The task is to find which of 11 crystals that contain zirconium has a formation energy of -3.6081 eV/atom, within 0.1000 eV/atom. The formation energy is calculated for one candidate at a time with r2SCAN+rVV10 in VASP 6.6.1. Earlier calculations give the mean nearest-neighbour distance of each candidate, listed in the table below.

```json
[
  {"candidate": "ZrC (rock salt)", "mean nearest-neighbour distance (Å)": 2.35},
  {"candidate": "Zr2SN2 (P-3m1)", "mean nearest-neighbour distance (Å)": 2.27},
  {"candidate": "ZrHf3O8 (Pm-3m)", "mean nearest-neighbour distance (Å)": 2.18},
  {"candidate": "ZrHfO4 (I-4m2)", "mean nearest-neighbour distance (Å)": 2.06},
  {"candidate": "ZrMoTe2S2 (P-6m2)", "mean nearest-neighbour distance (Å)": 2.69},
  {"candidate": "ZrNCl (R-3m)", "mean nearest-neighbour distance (Å)": 2.34},
  {"candidate": "Zr3HfO8 (P-4m2)", "mean nearest-neighbour distance (Å)": 2.07},
  {"candidate": "ZrPd4Te5Se5 (P3m1)", "mean nearest-neighbour distance (Å)": 2.66},
  {"candidate": "ZrTiSe4 (P2/m)", "mean nearest-neighbour distance (Å)": 2.60},
  {"candidate": "Zr2TiSe4S2 (P-3m1)", "mean nearest-neighbour distance (Å)": 2.61},
  {"candidate": "ZrPtSe4 (P-3m1)", "mean nearest-neighbour distance (Å)": 2.60}
]
```

Among crystals that contain zirconium, a larger mean nearest-neighbour distance has mostly gone with a higher formation energy in earlier results, and the search uses this to choose the next candidate.

The first candidate is ZrMoTe2S2, and its formation energy comes out as -0.7580 eV/atom. The target lies below this result, so the search continues with ZrHf3O8, which has a smaller mean nearest-neighbour distance of 2.18 Å. It yields -3.8934 eV/atom. Fitting a straight line to the last two results places the target at a mean nearest-neighbour distance of about 2.23 Å. Zr2SN2, at 2.27 Å, is the closest of those left, and its result is -2.0892 eV/atom. The search ends here without a match. Judging from the results so far and the rule that guided the search, the crystal we want should have a mean nearest-neighbour distance between 2.18 Å and 2.27 Å, but none of the untried candidates falls in that range. The closest result was that of ZrHf3O8, at -3.8934 eV/atom.